At which biaxial strain in the (001) plane does the strain normal to the plane of LaCeZn4 (Imm2) come to 2.239 %, to within 0.200 %? This question is addressed through PBEsol calculations carried out in the unnamed code. It should be noted that results can be obtained only at -1.5, -0.75, +0.75 and +1.5 %.

The initial run was made at +1.5 % and produced −2.262 %. It is established that a crystal that is stretched in a plane usually gets thinner across it. Given that the value so far is too low, the next setting to examine is +0.75 %, and its result is −1.128 %. A straight line through the last two runs reaches the target at about −1.48 %. The nearest available setting is −1.5 %, which gave 2.346 %. The tolerance is met, and the search is accordingly closed.